Calculations with PET-OMat-S in UPET are used to find, among 12 crystals that contain nickel, one whose maximum zone-centre phonon frequency without LO shift is 395 cm⁻¹ within 9 cm⁻¹. Candidates are taken one at a time.

The table below gives the known mean atomic mass of each candidate.

```json
[
  {"candidate": "Ti3Ni4Si", "structure": "Pm", "mean atomic mass (u)": 50.81},
  {"candidate": "NiIr2RuSi8", "structure": "Cm", "mean atomic mass (u)": 64.07},
  {"candidate": "FeNiF4", "structure": "Cmmm", "mean atomic mass (u)": 31.75},
  {"candidate": "Fe4Ni3", "structure": "R-3m", "mean atomic mass (u)": 57.07},
  {"candidate": "TiNbAl2Ni4", "structure": "R-3m", "mean atomic mass (u)": 53.69},
  {"candidate": "NiMoSiGe", "structure": "Pmm2", "mean atomic mass (u)": 63.84},
  {"candidate": "MgNi4Ge", "structure": "P-6m2", "mean atomic mass (u)": 55.28},
  {"candidate": "Fe3CoNiPd", "structure": "Amm2", "mean atomic mass (u)": 65.26},
  {"candidate": "AlNiCu2", "structure": "F-43m", "mean atomic mass (u)": 53.19},
  {"candidate": "Ni8Si7Ge", "structure": "Pm", "mean atomic mass (u)": 46.17},
  {"candidate": "Ca2NiH4", "structure": "Cmmm", "mean atomic mass (u)": 20.41},
  {"candidate": "InNi3", "structure": "Pmmm", "mean atomic mass (u)": 72.72}
]
```

Among crystals that contain nickel, a higher mean atomic mass has mostly gone with a lower maximum zone-centre phonon frequency without LO shift in earlier results, and the choice of candidates is guided by this.

The search starts with FeNiF4, which gives 491 cm⁻¹. This is too high, so the next candidate has a higher mean atomic mass: Ni8Si7Ge, with 46.17 u. It gives 400 cm⁻¹. This is the crystal sought, as its value is close enough to 395 cm⁻¹.